Screening point defects in crystals that contain selenium by maximum gap near the Fermi level

Which of 13 point defects in crystals that contain selenium has a maximum gap near the Fermi level of 1.15 eV, within 0.08 eV? We calculate the maximum gap near the Fermi level for one candidate at a time, using HISS in the unnamed plane-wave code. Below is the distance to the site's neighbours of each candidate. These numbers are from earlier calculations.

| candidate | crystal structure | defect | mean distance to neighbours (Å) |
|---|---|---|---|
| Zn3Cd2Se4S | R3m | Mg-doped, cell of 40 atoms | 2.4815 |
| CdHg2Se2S | Cmc2_1 | Te-doped, cell of 36 atoms | 2.7656 |
| SnPb3Se4 | Pmn2_1 | Ge-doped, cell of 32 atoms | 3.0108 |
| CdAg2SnSe2S2 | Fmm2 | O-doped, cell of 32 atoms | 2.2673 |
| Ag2HgSiSe2S2 | C2 | O-doped, cell of 32 atoms | 1.5751 |
| GaCuSe2 | I-42d | W-doped, cell of 32 atoms | 2.4456 |
| Bi2SeO2 | I4/mmm | As-doped, cell of 45 atoms | 1.9163 |
| InCuSe2 | I-42d | 10% Sb | 2.7523 |
| PbSe2 | I4/mcm | S-doped, cell of 24 atoms | 2.2143 |
| MgPSe3 | – | Bi-doped, sheet, cell of 40 atoms | 2.5718 |
| Sc2Se3 | R-3 | Hf-doped, cell of 40 atoms | 2.6953 |
| MgSe | zinc blende | S-doped, cell of 54 atoms | 2.4766 |
| CuAgHgSiSe4 | I-4 | Bi-doped, cell of 32 atoms | 2.8322 |

Among point defects in crystals that contain selenium, a larger distance to the site's neighbours mostly goes with a smaller maximum gap near the Fermi level. This is known from earlier results. It guided my choice.

First we calculate Hf-doped Sc2Se3. It gives 1.31 eV. That value is too high. We move to a larger distance to the site's neighbours and take InCuSe2 with 10% Sb, whose distance to the site's neighbours is 2.7523 Å. The result is 1.15 eV. It meets the target within the tolerance. The search needed two runs to find this crystal.